## Pressure as a route to a target minimum direct gap in Rb2S (antifluorite)

For Rb2S (antifluorite), the aim is a minimum direct gap of 3.161 eV, within 0.040 eV, and the pressure needed for it is sought through calculations with PBE in VASP. Runs could be performed at 0, 1.5, 3 and 6 GPa and at no other settings.

Starting at 0 GPa, the value obtained is 2.303 eV. With the first run placed at the extreme end of the range and its result too low, the search could only move in one direction. 3 GPa was therefore tried next, giving 2.799 eV. Drawing a straight line through the last two results puts the target near 5.2 GPa, so the next run is at 6 GPa, the closest setting available. It gives 3.159 eV. That result is within the tolerance, and no further runs were needed.